### Finding a crystal with a given mean nearest-neighbour distance among crystals that contain selenium

Here the question is which of 14 crystals that contain selenium reaches a mean nearest-neighbour distance of 2.7116 Å, give or take 0.0200 Å. The mean nearest-neighbour distance is computed for one candidate at a time, with MACE-MPA-0+D3(BJ) in MACE. The mean atomic mass of each candidate is already known and is listed below.

```
candidate    structure  mean atomic mass (u)
Mg2CdSeS2       Cmc2_1                    51
WMoSe3S             Cm                    91
Y2Bi2Te3Se3         Cm                   122
Bi4P2Se3         P-3m1                   126
GaSe               R3m                    74
Sn5Se2S8         P-3m1                    67
WTeSe            P-6m2                   130
SeCO               R3m                    36
Y4Cu4SeS3O4       I4mm                    53
LiBiSe2           P4mm                    93
Mo2SeS3         Pmc2_1                    61
ZnCdSeS           P3m1                    72
Mg4HfTiSe8      P222_1                    68
CaSn3Se2S2      P4/mmm                    77
```

For crystals that contain selenium, earlier results suggest that the mean nearest-neighbour distance is mostly larger where the mean atomic mass is higher. We use this as a guide. GaSe is the first candidate. Its result is 2.4493 Å. The value is too low. LiBiSe2, whose mean atomic mass is higher at 93 u, comes next and gives 2.7104 Å. The result is within the tolerance, so this is the crystal we were looking for.